Among 12 silicon-doped crystals, we look for one whose maximum gap near the Fermi level equals 1.26 eV within 0.10 eV. VASP calculates the maximum gap near the Fermi level at the PBE level for one candidate at a time.

The following table gives the distance to the site's neighbours of the candidates, taken from earlier calculations.

```
candidate,crystal structure,defect,mean distance to neighbours (Å)
GaIn3O6,R3,"Si-doped, cell of 40 atoms",1.867
MgAlGaO4,R3m,"Si-doped, cell of 28 atoms",1.907
AlCuS2,I-42d,"Si-doped, cell of 32 atoms",2.328
C,diamond,"Si-doped, cell of 54 atoms",1.732
CaCd2P2,P-3m1,"Si-doped, cell of 30 atoms",2.817
AlGa2InO6,R3,"Si-doped, cell of 40 atoms",1.842
BaCd2P2,P-3m1,"Si-doped, cell of 30 atoms",2.688
Hf3N4,I-43d,"Si-doped, cell of 28 atoms",2.531
GaN,zinc blende,"Si-doped, cell of 32 atoms",1.797
GaP,I-4m2,"Si-doped, +1.2% biaxial strain in the (001) plane, cell of 32 atoms",2.311
Al2O3,R3m,"Si-doped, cell of 35 atoms",1.758
Ga7As2P5,R3m,"Si-doped, cell of 42 atoms",2.400
```

Earlier results for silicon-doped crystals show that a larger distance to the site's neighbours mostly goes with a smaller maximum gap near the Fermi level. This guides the choice of the next candidate.

First, Si-doped Al2O3 yields 3.73 eV. The result exceeds the target. We move to a larger distance to the site's neighbours and take Si-doped Hf3N4 (2.531 Å), which yields 0.35 eV. The linear estimate from the last two results points to a distance to the site's neighbours near 2.323 Å. We take Si-doped AlCuS2 (2.328 Å), the nearest of those left, and get 1.04 eV. A linear estimate places the target at about 2.263 Å in distance to the site's neighbours, so we run Si-doped GaP, whose distance to the site's neighbours of 2.311 Å is nearest. The result is 1.30 eV. The result lies within the tolerance, so this is the crystal we look for, found after four runs.